We determine, with PBEsol calculations in the unnamed code, the biaxial strain in its plane that brings the mean nearest-neighbour distance of ZrTiTe2N (single layer) to 2.476 Å within 0.001 Å. Calculations are available only at -0.75, 0, +0.75 and +1.5 %.

The first run, at 0 %, gives 2.468 Å.

So far the value is too low. The next setting, +0.75 %, is chosen on the side indicated by the fact that stretching a crystal usually moves its atoms apart, and it gives 2.476 Å.

This run is within the tolerance, and the search concludes after two runs.